Calculations with PBE in the unnamed code are used to find the pressure that gives ScInN2 (R-3m) a minimum optical phonon frequency of 136.8 cm⁻¹, with a tolerance of 0.9 cm⁻¹. Runs are available at 0, 2, 4, 6 and 8 GPa and at no intermediate or further settings.

The run at 0 GPa is the first and gives 123.8 cm⁻¹. With the first run at the edge of the range giving too low a value, the search could only move in one direction. 2 GPa was therefore used next and gave 128.5 cm⁻¹. A linear estimate based on the last two runs gives 5.5 GPa. This is rounded to the nearest available setting, 6 GPa, which gives 137.2 cm⁻¹. This is sufficiently close to the target of 136.8 cm⁻¹, so the search ends after three runs.